**Dependence of the lattice parameter c of Ag2F (CdI2 type) on the share of F replaced by O**

The question here is which share of F replaced by O gives Ag2F (CdI2 type) a lattice parameter c of 5.1189 Å, within 0.0400 Å. It is answered by a series of r2SCAN calculations in VASP 6.6.1. Calculations are available only at the settings 0, 25, 50, 75 and 100 %.

The search begins at 25 %, where the result is 5.4812 Å. This is too high. A single run does not show which way the setting should move, so a second run is made at 50 %. It gives 5.2719 Å. The last two results, joined by a straight line, point to about 68 %. Since the nearest available setting is 75 %, the next run is made there. It gives 5.1016 Å. This is close enough to the target of 5.1189 Å, and the search stops.